## How the mean nearest-neighbour distance of BaAg2GeS4 (I-42m) responds to biaxial strain in the (001) plane

This search looks for the biaxial strain in the (001) plane that brings the mean nearest-neighbour distance of BaAg2GeS4 (I-42m) to 2.443 Å. A deviation of up to 0.001 Å is accepted. All runs use PBEsol in GPAW 26.7.0. Runs were possible only at the settings 0, +1, +2 and +3 %.

The first run, at 0 %, gives 2.432 Å.

The value obtained so far is too low. Since stretching a crystal usually moves its atoms apart, the search moves to +2 %. This run gives 2.453 Å.

By a linear estimate, the target lies at roughly +1.0 %. The run is made at +1 %, the nearest available setting. It returns 2.443 Å.

This is close enough to the target value of 2.443 Å. The search therefore ends.